Among 15 crystals of two elements, one with a basal-plane lattice thermal conductivity at 300 K of 17.9 W/(m K) ± 3.0 W/(m K) is to be found. PET-OMAD-S calculations in UPET 0.3.1 are made for one candidate at a time.

From earlier calculations, the following values of Debye temperature are available for the candidates:

```
candidate  structure  elastic Debye temperature (K)
Al4C3           R-3m                          871.1
SiO2           I-42d                          479.2
Ge11Sn3          R3m                          263.0
CdSe        wurtzite                          175.1
Y2O3           P-3m1                          413.9
CdS         wurtzite                          213.3
SiC         wurtzite                         1142.9
GaF3            R-3c                          449.3
Si9Sn            I-4                          465.9
MgSe        wurtzite                          210.1
CdTe        wurtzite                          154.5
GeO2           I-42d                          307.1
Si7Ge5          P3m1                          423.4
AlP         wurtzite                          502.4
ZnTe        wurtzite                          220.8
```

For crystals of two elements, earlier results indicate that the basal-plane lattice thermal conductivity at 300 K is mostly higher when the Debye temperature is higher. This trend was applied when selecting candidates. A first calculation for MgSe yields 11.7 W/(m K). Since the value is too low, a higher Debye temperature is looked for. ZnTe (220.8 K) is chosen and gives 16.4 W/(m K). The target of 17.9 W/(m K) is met within the tolerance, so this crystal is the one that was looked for.